Which of 12 crystals of three elements has a longitudinal speed of sound of 5.0 km/s, within 0.2 km/s? The longitudinal speed of sound is calculated with SevenNet-0 in SevenNet 0.13.0, one candidate at a time. Each candidate has a mean nearest-neighbour distance from earlier calculations. These are listed below.

| candidate | structure | mean nearest-neighbour distance (Å) |
|---|---|---|
| ZrWC | P3m1 | 2.199 |
| Ge3Sn3N8 | P-6 | 1.915 |
| AlAuS2 | P6_3/mmc | 2.372 |
| Mg4ZnO5 | R-3m | 2.130 |
| Mg4Cd3O7 | Imm2 | 2.048 |
| HfTi6N7 | C2/m | 2.117 |
| Fe2CoPd | P-6m2 | 2.594 |
| Ge2N2O | Cmc2_1 | 1.804 |
| ZnSnO3 | R32 | 2.057 |
| Al5CuIr | P-6m2 | 2.644 |
| TaNb3C4 | Pm-3m | 2.250 |
| Hg5Se2S3 | Cm | 2.621 |

The search is guided by earlier results for crystals of three elements, in which a larger mean nearest-neighbour distance mostly came with a lower longitudinal speed of sound.

First, ZnSnO3 is calculated. Result: 5.7 km/s. This is too high, so the next candidate has a larger mean nearest-neighbour distance: ZrWC, with 2.199 Å. It gives 5.5 km/s. By a linear estimate, the target corresponds to a mean nearest-neighbour distance of about 2.554 Å. Among the remaining crystals, Fe2CoPd at 2.594 Å is closest. It gives 5.2 km/s. With this result inside the tolerance, the crystal is identified and the search is complete after three runs.